Aim of these runs: find the biaxial strain in the (100) plane at which the mean nearest-neighbour distance of AlGa5P6 (Cm) comes to 2.3855 Å within 0.0002 Å. Method: PBE, program: VASP. The settings available to me are -1, 0, +1 and +2 %, and no others.

I start at +1 %, which gives 2.3851 Å. The last result is too low, and stretching a crystal usually moves its atoms apart. I therefore chose +2 % as the next setting. Result: 2.3861 Å. Between +1 % and +2 % there is no further setting to try. Their results bracket 2.3855 Å, but neither falls within the tolerance. I note +1 % as the closest, with 2.3851 Å, and a linear estimate of about +1.4 % for where 2.3855 Å would be reached.